I want to find which of 9 crystals that contain tin has an effective hole mass of 0.63 mₑ, within 0.08 mₑ. I calculate the effective hole mass one candidate at a time with LDA in FLEUR MaX-R8.1. I used structures relaxed with PBE as input for these calculations.

I list the band gap of each candidate here, as known from earlier calculations.

| candidate | band gap (eV) |
|---|---|
| Si5SnC6 (P31m) | 2.367 |
| SnC7 (P-43m) | 1.401 |
| MgZnSn2O6 (R3) | 1.727 |
| CaCdSn2O6 (R3) | 1.619 |
| CdSnPb4Te6 (P-3m1) | 0.495 |
| HfSnO4 (P-4m2) | 1.645 |
| Hf2SnN4 (Imma) | 1.284 |
| SiSnC2 (P6_3mc) | 1.080 |
| NaSnBr2Cl (P4/mmm) | 0.414 |

Among crystals that contain tin, a larger band gap has mostly gone with a larger effective hole mass in earlier results, so I let that guide which candidate to try.

I start with SiSnC2, which gives 0.48 mₑ. The result is too low. Next is Hf2SnN4, whose band gap is larger at 1.284 eV, and it gives 0.55 mₑ. This crystal meets the target within the tolerance, and I stopped after two runs.